# Log: effective electron mass of MnHO2 (P2_1/c) as a function of pressure

I want to find the pressure at which the effective electron mass of MnHO2 (P2_1/c) reaches 1.458 mₑ, within 0.006 mₑ, using r2SCAN calculations in GPAW 26.7.0. I can only run the calculations at 0, 4, 8 and 16 GPa.

Run 1 at 0 GPa: 1.580 mₑ. My starting point was already at the end of the range, and the result there was too high. That leaves only one direction to go, so the next run was 8 GPa, which gave 1.504 mₑ. The last two runs, joined by a straight line, point to about 12.8 GPa. The closest I can take is 16 GPa, which gives 1.461 mₑ. Close enough to 1.458 mₑ. Search done.

I list every run so far below, in the order in which it was made.

```
pressure (GPa)  electron mass (mₑ)
0                            1.580
8                            1.504
16                           1.461
```